The target here is a mean nearest-neighbour distance of 3.032 Å for InBiSb2Te6 (single layer), accepted within 0.001 Å. Runs at different values of the biaxial strain in its plane are calculated with PET-OMat-S in UPET 0.3.1 until one meets it. Calculations are possible at -1.2, 0, +1.2 and +2.4 %. Settings in between these values are not covered.

Starting at 0 %, the calculation returns 3.018 Å.

The next setting follows from the fact that stretching a crystal usually moves its atoms apart. Since the value so far is too low, the run is made at +1.2 %, and the result is 3.026 Å.

A straight line through the last two runs reaches the target at about +2.1 %. The nearest available setting is +2.4 %, which gives 3.032 Å.

This value matches 3.032 Å within the tolerance, which ends the search.